The task is to find the number of layers that gives Zr2HfSe6 (R-3) a minimum direct gap of 1.398 eV within 0.008 eV. Each run is an r2SCAN+D3(BJ) calculation in the unnamed plane-wave code. The set of possible settings is fixed: 1, 2, 3 and 4 layers.

I started at 4 layers, which gives 1.370 eV. The first result, taken at the outermost setting, was under the target. The search can only move one way from there, so 2 layers followed, giving 1.474 eV. With the target between the values at 2 layers and 4 layers, the next setting is 3 layers. The result there is 1.401 eV. This is close enough to 1.398 eV, and the search ends after three runs.

All runs mentioned so far are collected below in the order they were run.

```
layers  minimum direct gap (eV)
4                         1.370
2                         1.474
3                         1.401
```